Calculations with PBE+D4 (unnamed code) were run on one candidate after the other to find which of 8 crystals that contain tantalum has a density of 6.7 g/cm³, with a tolerance of 0.3 g/cm³. Below, the candidates are listed together with their mean atomic mass, which is known beforehand.

| candidate | structure | mean atomic mass (u) |
|---|---|---|
| TaTe | CsCl type | 154.3 |
| TaN | rock salt | 97.5 |
| Ta2N | CdI2 type | 125.3 |
| TaC | rock salt | 96.5 |
| TaSi2 | P6_222 | 79.0 |
| TaS2 | CdI2 type | 81.7 |
| TaS | WC type | 106.5 |
| KTaO3 | cubic perovskite | 53.6 |

The choice of candidates was guided by earlier results for crystals that contain tantalum, in which those with a higher mean atomic mass mostly show a higher density.

Calculation starts with TaS, which gives 11.6 g/cm³. As the value is above the target, KTaO3 is chosen next for its lower mean atomic mass of 53.6 u, and it gives 6.9 g/cm³. Because this result lies within the tolerance, this crystal is the one sought, identified after two runs.